Which of 15 films that contain oxygen has an electron affinity of 3.8 eV, to within 0.1 eV? We calculate the electron affinity with PBEsol in CP2K, one candidate at a time. We did not relax the structures with the same method: that step had already been done with r2SCAN. For each candidate, the table lists the band gap from earlier calculations.

```
candidate         crystal structure    film  band gap (eV)
ZnSi2SnO6(001)                 C2/c   7.7 Å          2.854
TiO2(11-20)                  P6_222   9.5 Å          2.946
Sr2ZrTiO6(100)                 I4/m   8.4 Å          2.899
NbNiO4(001)                    P2/c   9.9 Å          0.259
LiBO2(010)                   P2_1/c  10.9 Å          5.334
Nb2O5(010)                     Pmmn  19.3 Å          1.162
LaAlO3(11-20)                  R-3c   5.4 Å          3.686
BiPO4(001)                     Cmcm  14.4 Å          3.865
NbVO5(010)                       Cm   9.2 Å          1.672
MgZnO2(11-20)                  P3m1   8.2 Å          2.031
CaCu2O3(100)                   Pmmn   8.1 Å          0.463
Sr2MgWO6(100)                  I4/m   5.5 Å          2.787
BaMgC2O6(11-20)                R-3m   5.0 Å          3.906
In2O3(100)                     C2/m  17.4 Å          0.680
LiGaPb2O6(10-10)              P-31m   9.3 Å          0.438
```

To choose the next candidate, we use a trend seen in earlier results for films that contain oxygen: where the band gap is larger, the electron affinity is mostly smaller.

The search opens with Sr2ZrTiO6(100). Its electron affinity is 3.3 eV. The result is below the target. We therefore try Sr2MgWO6(100), with a smaller band gap of 2.787 eV, and obtain 2.2 eV. The result for Sr2MgWO6(100) moved away from the target, against the rule of thumb, so the band gap is not all that counts. We continue the search. We fall short of the target, so the next candidate is Nb2O5(010), with a smaller band gap of 1.162 eV. Its result is 4.7 eV. The last two results, joined by a straight line, reach the target at a band gap of roughly 1.747 eV. NbVO5(010), with 1.672 eV, is the nearest candidate left, and its result is 5.2 eV. Contrary to the rule of thumb, NbVO5(010) took us further from the target. The band gap is evidently not the only factor, so we carry on. Since we are above the target, we choose a crystal with a larger band gap. MgZnO2(11-20), at 2.031 eV, gives 3.8 eV. This is the crystal we were looking for, and the search ends here after five runs.